**Adjustment of strain along [001] under uniaxial stress to set the transverse strain of Si (diamond)**

Calculations with PBE in Quantum ESPRESSO were used to find the strain along [001] under uniaxial stress giving Si (diamond) a transverse strain of 0.23 %, within 0.04 %. The set of settings was fixed in advance at -1.6, -0.8, +0.8 and +1.6 %, so runs could be made at these values only.

The run at −1.6 % came first and gave 0.45 %. Because a crystal that is stretched in one direction usually shrinks across it and the value so far was too high, the setting −0.8 % was tried next. It gave 0.22 %. The value lay within the tolerance, which ended the search. Interpolating between the runs gave about −0.835 % for exactly 0.23 %.